Using LDA as run in the unnamed plane-wave code, calculations are performed for PbF2 (fluorite) at several values of the volume per atom until its pressure lies within 0.1 GPa of -4.6 GPa. Only the settings 16.313, 16.66, 17.254, 17.297, 17.354, 17.463, 17.663, 18.006, 18.048 and 18.395 Å³ are available for the runs.

As a starting point, a run at 16.313 Å³ yields 0.2 GPa. So far the value is too high. Since a smaller volume means a higher pressure, the next setting should lie on the side that corrects this, and 16.66 Å³ was chosen. It gave -1.6 GPa. A straight line through the last two results reaches the target at about 17.238 Å³. The nearest available setting is 17.254 Å³, which gives -4.1 GPa. By a linear estimate from the two most recent runs, the target lies at about 17.373 Å³. The calculation at the nearest available setting, 17.354 Å³, gives -4.5 GPa. This is within the tolerance, and the search ends here after four runs.